The question is which of these 9 crystals of space group R3m has a longitudinal speed of sound of 6.69 km/s, within 0.07 km/s. The longitudinal speed of sound is calculated with SevenNet-l3i5 in SevenNet 0.13.0, one candidate at a time.

Earlier calculations already provide the volume per atom of all candidates:

```json
[
  {"candidate": "TiNbSiC", "volume per atom (Å³)": 13.5},
  {"candidate": "SrTiO3", "volume per atom (Å³)": 12.4},
  {"candidate": "Al5SbAs3P", "volume per atom (Å³)": 24.2},
  {"candidate": "TaNbSiC", "volume per atom (Å³)": 14.1},
  {"candidate": "Hf2TaNb2C5", "volume per atom (Å³)": 11.8},
  {"candidate": "Ti2Ta5SiC6", "volume per atom (Å³)": 11.8},
  {"candidate": "TiVSiC", "volume per atom (Å³)": 12.2},
  {"candidate": "Hf2TiNb2C5", "volume per atom (Å³)": 11.6},
  {"candidate": "TiTaSiC", "volume per atom (Å³)": 13.4}
]
```

In earlier results for crystals of space group R3m, the volume per atom and the longitudinal speed of sound mostly move in opposite directions. A larger volume per atom therefore points to a lower longitudinal speed of sound, and that guides the choice. Starting with Hf2TiNb2C5, the calculated longitudinal speed of sound is 7.21 km/s. To bring the value down, the next candidate has a larger volume per atom: TaNbSiC (14.1 Å³). The result is 5.57 km/s. Drawing a straight line through the last two results gives a volume per atom of roughly 12.4 Å³. The closest remaining match is SrTiO3 at 12.4 Å³, with a result of 5.97 km/s. The result is below the target, so I moved to a crystal with a smaller volume per atom, namely Hf2TaNb2C5 at 11.8 Å³. It gives 6.72 km/s. That is within the tolerance, so this crystal is the one being looked for.